The formation energy of crystals of four elements: a screening for a specified value

From a set of 12 crystals of four elements, a crystal with a formation energy of -0.71 eV/atom, within 0.10 eV/atom, is to be found. For this, PBE calculations in VASP are carried out on one candidate after another. The candidates are listed below together with their mean atomic mass, which is known in advance.

```
candidate            mean atomic mass (u)
VCo2Ni2Si3 (Pm)                        46
LaMgBiSb (P4/nmm)                     123
Mg8Te3SeS4 (P3m1)                      49
Ga4CdAs4Se (R3m)                       77
Cu3Ag3SnBi (Pmm2)                     105
SnPb3Te2S2 (P4/mmm)                   132
Mg2Zn2TeSe3 (Cm)                       68
LaNb2AlO8 (Cm)                         40
CsK3I2Br2 (I4/mmm)                     83
Ni2RuMo3Si3 (P3m1)                     66
TaV2CN2 (P3m1)                         54
ZrTiSi2O8 (I-4)                        27
```

Earlier results show a trend for crystals of four elements: those with a higher mean atomic mass mostly have a higher formation energy. Candidates are chosen with this in mind.

The first candidate is Mg8Te3SeS4, with a calculated formation energy of -1.15 eV/atom. This is below the target, so a crystal with a higher mean atomic mass is taken next. The choice is Ni2RuMo3Si3, whose mean atomic mass is 66 u, and it gives -0.05 eV/atom. A linear estimate through the last two points indicates a mean atomic mass of about 56 u for the target. The remaining candidate nearest to this is TaV2CN2, at 54 u, which gives -0.80 eV/atom. This lies within the tolerance, and the crystal is accordingly the one being looked for.